**Which of the point defects in crystals that contain phosphorus has the wanted substitution energy**

This page tracks a search among 8 point defects in crystals that contain phosphorus. The goal is a substitution energy of -0.521 eV, give or take 0.040 eV. Candidates are calculated one by one with PBEsol in the unnamed code. The table below shows the change in volume per atom for each candidate. These values come from earlier calculations.

```
candidate   crystal structure                      defect  change in volume (%)
MoP                   WC type  Ta-doped, cell of 36 atoms                  0.52
Ga6Sb3As2P                 Cm  Sn-doped, cell of 24 atoms                 -0.15
KInP2S7                    C2  Si-doped, cell of 33 atoms                  0.31
ZnSiP2                  I-42d  Ge-doped, cell of 32 atoms                  0.64
ZnSnP2                  I-42d   Y-doped, cell of 32 atoms                  1.08
InP                 rock salt  As-doped, cell of 54 atoms                  0.41
GaIn2AsP2                  Cm  Cd-doped, cell of 36 atoms                 -0.29
HfCu2P2                 P-3m1  Ta-doped, cell of 30 atoms                 -0.86
```

For point defects in crystals that contain phosphorus, earlier results link change in volume per atom and substitution energy. As the change in volume per atom rises, the substitution energy usually falls. The choice follows that link.

The search begins with Ta-doped HfCu2P2, which gives 1.907 eV.

This is too high. So we pick a crystal with a larger change in volume per atom: Y-doped ZnSnP2, at 1.08 %. It gives -0.500 eV.

We have our crystal. Y-doped ZnSnP2 yields -0.500 eV, within range of -0.521 eV, after two runs.